# Tuning the density of KLiTa2O6 (R32) by pressure

Using PBEsol in VASP 6.6.1, we looked for the pressure at which the density of KLiTa2O6 (R32) comes to 7.4 g/cm³, allowing a deviation of 0.1 g/cm³. The available runs are restricted to 0, 2, 4 and 8 GPa, and intermediate settings were not computed.

Starting at 4 GPa, we obtain 7.2 g/cm³. So far the result is too low. Because pressure raises the density, the search continued with 8 GPa and obtained 7.4 g/cm³. This lies within the tolerance around the target of 7.4 g/cm³, so the search ends after two runs.